Target: a volume per atom of 16.42 Å³ for Ta2AsP (Imm2), within 0.02 Å³, set by biaxial strain in the (001) plane. Runs use PBE in VASP 6.6.1. The choice of setting is restricted to -3, -2, -1 and 0 %.

The search begins at −3 %, giving 16.27 Å³.

Because stretching a crystal usually gives it more volume, a value that is too low calls for a move to −2 %. That setting gives 16.42 Å³.

The target 16.42 Å³ is met within the tolerance, which ends the search after two runs.